## The transverse speed of sound across crystals of space group I4/mmm and the search for a target value

The task is to find, among 12 crystals of space group I4/mmm, a crystal whose transverse speed of sound is 3.6 km/s, within 0.1 km/s. Each candidate is calculated in turn with PET-OMat-S as implemented in UPET. For each candidate, the mean nearest-neighbour distance from earlier calculations is given in the table below.

| candidate | mean nearest-neighbour distance (Å) |
|---|---|
| Na3AuCl4 | 2.7910 |
| Ru6W | 2.6814 |
| ZrRu2Si2 | 2.5068 |
| TiNb2N3 | 2.1320 |
| ThAl8Ni4 | 2.6071 |
| AgRu3 | 2.7119 |
| Co2Ni | 2.4621 |
| Cd4SnSe5 | 2.8569 |
| Y2In3N5 | 2.3174 |
| Al2Ni5Pd | 2.5453 |
| CrN | 2.0637 |
| Sc2TiS4Cl2 | 2.4269 |

Among crystals of space group I4/mmm, a larger mean nearest-neighbour distance has mostly gone together with a lower transverse speed of sound in earlier results, and the choice of candidates is guided by this.

1. We start with CrN, which gives 4.7 km/s.
2. The value exceeds the target, so we turn to a larger mean nearest-neighbour distance and calculate Sc2TiS4Cl2 (2.4269 Å), which yields 3.2 km/s.
3. The last two results define a straight line that reaches the target at a mean nearest-neighbour distance of about 2.3300 Å. The nearest candidate still available is Y2In3N5, with 2.3174 Å, and its result is 3.7 km/s.

This value agrees with the target of 3.6 km/s within the tolerance, so this crystal is the one looked for.